### How the maximum zone-centre phonon frequency without LO shift of Hg3Te2Se (I-4m2) depends on pressure: status of the search

My target is a maximum zone-centre phonon frequency without LO shift of 170.73 cm⁻¹ for Hg3Te2Se (I-4m2), with a tolerance of 2.00 cm⁻¹. I vary the pressure and calculate each setting with PBEsol in VASP. My runs are restricted to 0, 2, 4 and 6 GPa.

At 0 GPa I get 149.05 cm⁻¹.

First run: extreme setting, value too low. Remaining settings lie on one side. Run at 2 GPa gives 159.53 cm⁻¹.

On a linear estimate through the last two runs, the target lies at about 4.1 GPa. I used 4 GPa, the nearest available, and obtained 171.85 cm⁻¹.

This is within the tolerance, so I stopped the search after three runs.